Search among crystals that contain yttrium for a target effective hole mass

I looked for a crystal among 10 crystals that contain yttrium with an effective hole mass of 2.059 mₑ, within 0.050 mₑ, calculating the effective hole mass for one candidate at a time with GLLB-SC in GPAW. Before these calculations, I relaxed all structures with r2SCAN.

The table below gives the band gap of every candidate, taken from earlier calculations.

```
candidate        band gap (eV)
Y2Ti2O7 (C2/m)             6.4
YScInN3 (I4mm)             2.3
YGaN2 (P-4m2)              1.6
YScIn2N4 (Cm)              2.2
YGaP2 (P-4m2)              1.0
KYSn2O6 (Amm2)             3.6
Y2Al3BN6 (Cm)              3.9
Y2AlBN4 (Cm)               3.6
Y3NbO7 (Cmmm)              4.9
Y2CdS4 (spinel)            2.5
```

To choose among the candidates, I relied on earlier results for crystals that contain yttrium: in these, the effective hole mass is mostly larger where the band gap is larger.

For the first candidate, YGaN2, the calculation gives 1.598 mₑ. The value is below the target. Moving to a larger band gap, I calculated Y2CdS4, whose band gap is 2.5 eV, and found 0.635 mₑ. Contrary to expectation, Y2CdS4 ends up further from the target, a reminder that the band gap is not all that counts. I continued from this point. To raise the result, I turned to Y2Ti2O7, which has a larger band gap of 6.4 eV. Its result is 2.076 mₑ. The search therefore ends here, with this crystal as the one sought.